Looking among sheets that contain tantalum for a set work function

Aim: among 10 sheets that contain tantalum, find one with a work function of 5.156 eV, within 0.040 eV. Candidates are calculated one by one with LDA in SIESTA. From earlier calculations, the candidates have the following values of mean nearest-neighbour distance.

```
candidate                   form  mean nearest-neighbour distance (Å)
TaSe2                   3 layers                                 2.58
HfTaSe4                 4 layers                                 2.60
TaMoSe4             single layer                                 2.55
TaMoS4                  2 layers                                 2.41
TaWS4                   2 layers                                 2.41
TaNbPdS6                2 layers                                 2.39
TaSeS               single layer                                 2.49
TaSnSe4                 3 layers                                 2.59
Ta2SnS6             single layer                                 2.48
TaS2       turned 180°, S over S                                 2.45
```

In earlier results for sheets that contain tantalum, the work function was mostly smaller where the mean nearest-neighbour distance was larger. This rule, limited to sheets that contain tantalum, informs the selection. Starting with TaMoSe4, the result is 5.724 eV. Above the target, so the search moves to a larger mean nearest-neighbour distance. TaSnSe4, with 2.59 Å, gives 5.623 eV. Since the value is too high, HfTaSe4 is chosen for its larger mean nearest-neighbour distance of 2.60 Å. Its result is 5.162 eV. That result meets the target of 5.156 eV, and the search stops after three runs.